Search for the biaxial strain in the (001) plane at which Al2CdSe4 (I-4) reaches a target band gap

For Al2CdSe4 (I-4), the biaxial strain in the (001) plane is varied until the band gap is 2.53 eV within 0.01 eV. All runs use r2SCAN+D3(BJ) in GPAW 26.7.0. The structures used here were relaxed with r2SCAN in advance. The available settings are limited to -0.8, 0, +0.8 and +1.6 %.

At +0.8 % the result is 2.59 eV.

The result lies above the target, and a single run gives no direction. The run at +1.6 % gives 2.53 eV.

That is close enough to the target, so the search stops here.